**Picking out one of the crystals that contain germanium by its minimum direct gap**

Among 14 crystals that contain germanium, we look for one with a minimum direct gap of 1.35 eV, within 0.10 eV. We calculate candidates one by one with PBE in GPAW 26.7.0.

The table lists the mean nearest-neighbour distance of every candidate, taken from earlier calculations.

```
candidate,mean nearest-neighbour distance (Å)
Ge3Te2S (P-3m1),2.87
Zn2GeO4 (spinel),1.90
GePb2O6 (C2),1.96
Si4GePbN8 (R3m),1.90
GeSnC2 (P3m1),2.06
HfGeSn2O8 (Imm2),1.99
GeC3 (P-4m2),1.73
Y2SiGeO7 (Cm),1.80
ZrGe2O6 (C222),1.79
GePb2SeS2 (P3m1),2.84
Ge2CO6 (C2),1.56
ZnGeN2 (R-3m),2.10
ZrHfGe2O8 (Cmm2),1.96
SiGe2PbO8 (C2),1.75
```

For crystals that contain germanium, earlier results link a larger mean nearest-neighbour distance to a smaller minimum direct gap in most cases. We let this steer the search.

We begin the search with ZnGeN2 and obtain 0.97 eV. Too low. A smaller mean nearest-neighbour distance should help, so we try HfGeSn2O8 (1.99 Å) and get 1.48 eV. We fit a straight line to the last two results and read off a mean nearest-neighbour distance of about 2.02 Å. Next is GeSnC2, whose mean nearest-neighbour distance of 2.06 Å is closest. It gives 1.32 eV. This is the crystal we are looking for, so the search stops here.